The volume per atom of Zn7Se3S4 (R3m) is to be brought to 21.003 Å³, within 0.030 Å³, by varying the biaxial strain in the (0001) plane. Each run is a PBEsol calculation in VASP. Only the settings -0.8, 0, +0.8 and +1.6 % are available for runs.

A first run at 0 % yields 20.564 Å³.

The result so far is too low. As stretching a crystal usually gives it more volume, the search moves to +1.6 %, which yields 21.008 Å³. The target 21.003 Å³ is met within the tolerance, and the search ends.